Which of 11 crystals with the Heusler structure that contain germanium has a lattice parameter a of 5.42 Å, within 0.04 Å? To find out, I calculated the lattice parameter a of the candidates one at a time with PBEsol in VASP.

Each candidate's mean atomic mass, known in advance, is given below:

<table>
<tr><th>candidate</th><th>mean atomic mass (u)</th></tr>
<tr><td>BeCo2Ge</td><td>49.9</td></tr>
<tr><td>ZnCo2Ge</td><td>64.0</td></tr>
<tr><td>TbZn2Ge</td><td>90.6</td></tr>
<tr><td>Co2ReGe</td><td>94.2</td></tr>
<tr><td>Li2AgGe</td><td>48.6</td></tr>
<tr><td>FeCo2Ge</td><td>61.6</td></tr>
<tr><td>LiPt2Ge</td><td>117.4</td></tr>
<tr><td>InAg2Ge</td><td>100.8</td></tr>
<tr><td>Ni2HgGe</td><td>97.7</td></tr>
<tr><td>BePt2Ge</td><td>118.0</td></tr>
<tr><td>Eu2AgGe</td><td>121.1</td></tr>
</table>

Earlier results for crystals with the Heusler structure that contain germanium show that those with a higher mean atomic mass mostly have a larger lattice parameter a. I used this to guide the choice of candidates.

Starting with LiPt2Ge, I obtained a lattice parameter a of 6.01 Å. To bring the value down, the next crystal needed a lower mean atomic mass. I took Co2ReGe, with 94.2 u, and the result was 5.80 Å. From a linear estimate through the last two results, a mean atomic mass of about 52.2 u would be needed. The nearest candidate left was BeCo2Ge, at 49.9 u, giving 5.43 Å. This is the crystal I was looking for, so the search ends here.